We determine the pressure at which the volume per atom of ZnS (P6_3mc) reaches 18.713 Å³ within 0.040 Å³, using LDA calculations in CP2K. The accessible settings are limited to 0, 1.5, 3 and 4.5 GPa.

A first calculation at 4.5 GPa returns 17.853 Å³. At this stage the result is too low. It is known that pressure lowers the volume per atom. The search therefore moves to 3 GPa, which yields 18.114 Å³. Following a straight line through the latest pair of runs points to roughly -0.4 GPa. The calculation at 0 GPa returns 18.706 Å³. The result agrees with the target of 18.713 Å³ within the tolerance, and the search is complete.